We search for the biaxial strain in the (001) plane at which the in-plane stress of Zr2Ti3N5 (I4/mmm) reaches 4.503 GPa within 1.000 GPa, using PBEsol calculations in Quantum ESPRESSO. The available settings are limited to -1.5, -0.75, +0.75 and +1.5 %.

We start at +1.5 % and obtain 8.949 GPa. So far the result is too high. From physics, more stretching needs more tensile stress. This points to -0.75 %, and the run gives -5.209 GPa.

A linear estimate from the last two runs places the target near +0.79 %. We run the closest available setting, +0.75 %, and obtain 4.736 GPa. The result meets the target of 4.503 GPa within the tolerance, so the search stops after three runs.

We summarize all of these runs in the table below, listed in the order in which they ran.

| strain (%) | in-plane stress (GPa) |
|---|---|
| 1.5 | 8.949 |
| -0.75 | -5.209 |
| 0.75 | 4.736 |